## Adjusting the mean nearest-neighbour distance of Sc3Al2N5 (C2/m) by thickness of a film with (100) faces

This section describes a search for the thickness of a film with (100) faces that brings the mean nearest-neighbour distance of Sc3Al2N5 (C2/m) to 2.050 Å, within 0.005 Å. All runs use r2SCAN in VASP 6.6.1. Calculations are available only at the following settings: 4.4, 8.8, 13.2 and 17.6 Å.

Starting at 4.4 Å, the value obtained is 1.949 Å. At the extreme setting used first, the computed value is too low. The remaining settings lie on a single side, and 8.8 Å is taken next. It gives 2.001 Å. The last step went in the right direction but not far enough, so the next run is made further on, at 17.6 Å. It gives 2.050 Å. The deviation from 2.050 Å is within the tolerance. The search is therefore complete after three runs.